For InP (zinc blende), the share of P replaced by As is varied until the volume per atom is within 0.100 Å³ of 28.313 Å³. All runs use vdW-DF-cx in SIESTA. Runs exist for 0, 25, 50, 75 and 100 % only. Other settings are not covered.

Run 1: 0 %, result 26.184 Å³. 50 % is run second. The first run used an extreme setting and gave too low a value, which leaves only settings on one side. The value for 50 % is 27.602 Å³. Fitting a straight line to the last two results puts the target near 75 %. The run at 75 %, the closest available setting, gives 28.334 Å³. With 28.334 Å³ at 75 %, the target of 28.313 Å³ is met after three runs.